The search covers 15 crystals of two elements, with the goal of a density of 2.4 g/cm³ within 0.5 g/cm³. One candidate at a time is calculated with PBEsol+D3, run in Quantum ESPRESSO 7.5. The following table lists the candidates together with their known mean atomic mass.

\begin{tabular}{lrr}
\hline
candidate & structure & mean atomic mass (u) \\
\hline
TiAu & CsCl type & 122.42 \\
MgS & zinc blende & 28.18 \\
SiTe2 & CdI2 type & 94.43 \\
BN & zinc blende & 12.41 \\
TaRu & P4/mmm & 141.01 \\
TiNi & CsCl type & 53.28 \\
MgS & rock salt & 28.18 \\
TiAl3 & I4/mmm & 32.20 \\
NbTe2 & CdI2 type & 116.04 \\
PbO & P4/nmm & 111.60 \\
TiPd & P4/mmm & 77.14 \\
MoGe2 & I4/mmm & 80.40 \\
MnNi3 & Cu3Au type & 57.75 \\
FeO & rock salt & 35.92 \\
NiPt & P4/mmm & 126.89 \\
\hline
\end{tabular}

Previous work on crystals of two elements indicates that a higher mean atomic mass usually accompanies a higher density. This relation helps decide which candidate to try next.

The search starts with NiPt. Its calculated density is 16.7 g/cm³. To bring the value down toward the target, we move to a lower mean atomic mass with MgS (zinc blende), whose mean atomic mass is 28.18 u. Its result is 2.1 g/cm³. This crystal is therefore the one that was looked for, and the search ends here.